## A screen of crystals that contain tellurium by volume per atom

The question addressed here is which of 11 crystals that contain tellurium reaches a volume per atom of 51.80 Å³, allowing a deviation of 0.90 Å³. Candidates were calculated singly with PBE in the unnamed plane-wave code.

The known mean atomic masses of the candidates are as follows.

```
candidate  structure  mean atomic mass (u)
TiSnTe3       P4/mmm                109.88
CdTe          P6/mmm                120.00
Sn4Te          Pm-3m                120.49
Au2TeS3       P6/mmm                102.95
TiSn2Te3      P6/mmm                111.35
BeTe            Cmmm                 68.31
Sn2TeO3         Amm2                 68.84
LaTe4            R3m                129.86
Be5Te2         P-3m1                 42.89
Cd3Te5         Pm-3m                121.90
CdTe3         I4/mmm                123.80
```

For crystals that contain tellurium, earlier results indicate that the volume per atom is mostly larger where the mean atomic mass is higher. The choice of candidates follows this tendency.

A first calculation on Au2TeS3 yields 19.21 Å³.

The next candidate is LaTe4, selected for its higher mean atomic mass of 129.86 u, since the previous value was too low. Its result is 51.27 Å³.

Since the value is within the tolerance, this crystal is identified as the one sought, and no further candidates need to be examined.